The question addressed here is which strain along [110] under uniaxial stress gives LiMg6GaO8 (P4/mmm) a volume per atom of 9.633 Å³, to within 0.010 Å³. Runs are carried out with PBE in VASP 6.6.1. The set of permitted settings is limited to -2, -1, 0, +1 and +2 %, and any run must use one of these.

A first calculation at 0 % returns 9.506 Å³. It is known that stretching a crystal usually gives it more volume. With the present value too low, the search therefore moves to +2 %, which returns 9.629 Å³. This falls within tolerance, so the search is complete after two runs.